Which strain along [100] under uniaxial stress gives AlGaIn2N4 (Cm) a band gap of 0.52 eV, to within 0.01 eV? Runs with PBEsol in Quantum ESPRESSO 7.5 settle the question. For this task, you pick your runs from -0.75, 0, +0.75 and +1.5 % and from nothing else.

The first run, at +0.75 %, gives 0.48 eV.

That is too low, and one run does not show which way to go, so the second run uses −0.75 %. It gives 0.55 eV.

A straight line through the last two runs reaches the target at about −0.11 %. The nearest available setting is 0 %, which gives 0.52 eV.

The value is within the tolerance, and the search ends after three runs.

Here are all the runs so far, listed in the order in which they were done.

\begin{tabular}{lr}
\hline
strain (\%) & band gap (eV) \\
\hline
0.75 & 0.48 \\
-0.75 & 0.55 \\
0 & 0.52 \\
\hline
\end{tabular}